# Finding the biaxial strain in the (100) plane that gives GaAlN2 (Pmn2_1) a target band gap

The aim is to find the biaxial strain in the (100) plane at which GaAlN2 (Pmn2_1) has a band gap of 4.96 eV (tolerance 0.03 eV). Calculations were run with GLLB-SC in GPAW. The calculations use structures previously relaxed with a different method, PBEsol. The available settings are limited to -3, -1.5, 0, +1.5 and +3 %.

A first calculation at -1.5 % returns 4.88 eV. Too low so far. To establish the direction, a second point is taken at 0 %, which yields 4.65 eV.

That moved away from the target. Going the other way, to -3 %, yields 4.96 eV. That lies close enough to 4.96 eV, and the search stops after three runs.